Exercise: find the share of Se replaced by Br for which the maximum gap near the Fermi level of Cd3Se2S (Cm) equals 1.108 eV to within 0.005 eV. We use r2SCAN, as implemented in the unnamed code. Runs are possible only at the settings 0, 8.33, 12.5 and 25 %.

A first calculation at 0 % yields 1.207 eV. The first setting lies at the end of the range. Its value is too high. So the search continues on the one side that is left, with 8.33 %. This gives 1.192 eV.

We are closer, but still short of the target. We push on to 12.5 % and get 1.170 eV. A linear estimate from the last two runs gives about 24.3 %. The nearest setting we can use is 25 %. There the value is 1.107 eV. The tolerance is met. The search took four runs.